## Search among crystals that contain gallium for a target longitudinal speed of sound

Using UPET 0.3.1 and PET-OMat-S+D3(BJ), the longitudinal speed of sound is calculated for candidates from a set of 10 crystals that contain gallium, one at a time, until a value within 0.08 km/s of 5.07 km/s is found. The mean atomic mass of each candidate is already known and is listed below.

```
candidate          mean atomic mass (u)
GaBAsN (Amm2)                      42.4
Sc3Ga2InN6 (C2)                    39.4
AlGaInAs3 (Pm)                     72.7
K2GaAgF6 (Fm-3m)                   37.0
YScGa2N4 (I-4)                     41.2
AlGa2As3 (Cm)                      65.2
Al3GaIn2Sb6 (C2)                   92.6
GaAlSb2 (Cm)                       85.1
Ga2InAs3 (P6_3mc)                  79.8
AlGaSbAs (Pm)                      73.3
```

Earlier results for crystals that contain gallium show that those with a higher mean atomic mass mostly have a lower longitudinal speed of sound. This guides the choice of candidates.

1. The search begins with Ga2InAs3, which gives 4.34 km/s.
2. Since the value falls short of the target, the search moves to a lower mean atomic mass. AlGa2As3, at 65.2 u, gives 5.08 km/s.

This crystal is the one sought, and the search ends.